# Searching over the strain along [100] under uniaxial stress for a chosen density of Ni8W (I4/mmm)

Which strain along [100] under uniaxial stress brings the density of Ni8W (I4/mmm) to 10.72 g/cm³, give or take 0.01 g/cm³? The calculations below, done with PET-OMat-S in UPET, settle it. The available runs are at -2.4, -1.2, 0, +1.2 and +2.4 %, and computing at any other setting was not possible.

A first run at -2.4 % yields 10.83 g/cm³. The value so far is too high. Since stretching a crystal usually lowers its density, the next setting to try is -1.2 %, which gave 10.77 g/cm³. A straight line through the last two runs reaches the target at about -0.2 %. The nearest available setting is 0 %, which gives 10.72 g/cm³. That matches 10.72 g/cm³ within tolerance, so the search is done.